# Search over strain along [100] under uniaxial stress for a prescribed minimum direct gap of AlGa2N3 (Cm)

The aim here is to find the strain along [100] under uniaxial stress for which AlGa2N3 (Cm) has a minimum direct gap of 2.444 eV, to within 0.010 eV. Calculations were carried out with GPAW 26.7.0 at the PBE+D3(BJ) level. Structural relaxation had been carried out with PBEsol before the present calculations. Runs are available at -1.5, 0, +1.5 and +3 % and at no other settings.

Starting at 0 %, we obtain 2.687 eV. The value is too high. A further run at -1.5 % was needed to determine the direction of the trend, and gives 2.696 eV.

This moves away from the target. Going in the opposite direction to +1.5 % yields 2.571 eV. This moves towards the target but does not reach it. Continuing in the same direction to +3 % yields 2.448 eV. With the target of 2.444 eV now matched within the tolerance, the search ends after four runs.